At which strain along [0001] under uniaxial stress does the density of Ta2Co9Mo (R-3m) reach 11.95 g/cm³, within 0.01 g/cm³? Calculations with PBEsol in VASP answer this. Runs can only be done at -1.6, -0.8, 0, +0.8 and +1.6 %. Nothing in between is available.

A first run at 0 % gives a value of 12.04 g/cm³. We know that stretching a crystal usually lowers its density. With the value so far too high, the next setting to try is +1.6 %. It gives 11.93 g/cm³. Between 0 % and +1.6 % the value crosses the target, so +0.8 % is tried next, giving 11.99 g/cm³. Between the neighbouring settings +0.8 % and +1.6 % the result passes 11.95 g/cm³, yet neither lands within the tolerance. +1.6 % is nearer, at 11.93 g/cm³. By straight-line interpolation, the target would be reached at about +1.33 %.